Crystals that contain phosphorus: search by density

This search goes through 9 crystals that contain phosphorus until one reaches a density of 4.5 g/cm³ within 0.1 g/cm³. Calculations use AM05 in SIESTA, one candidate at a time.

The candidates and their known mean atomic masses are listed here.

| candidate | mean atomic mass (u) |
|---|---|
| KMgP (P4/nmm) | 31.5 |
| AlIn3SbP3 (Cm) | 73.3 |
| AlInSbP (Pmm2) | 73.6 |
| AlGa2AsP2 (P3m1) | 50.5 |
| Al2PN (P3m1) | 24.7 |
| NaPF6 (Fm-3m) | 21.0 |
| Bi4P4TeS5 (P2/m) | 89.1 |
| CoP (NiAs type) | 45.0 |
| BaMg2P2 (P-3m1) | 49.6 |

For crystals that contain phosphorus, earlier results link a higher mean atomic mass to a higher density in most cases. This trend guides which candidate is tried next.

1. First, Bi4P4TeS5 is calculated, giving a density of 6.0 g/cm³.
2. The result is above the target. We move to a lower mean atomic mass and try AlIn3SbP3 (73.3 u), which gives 4.5 g/cm³.

With this result, the sought crystal is found and the search is complete.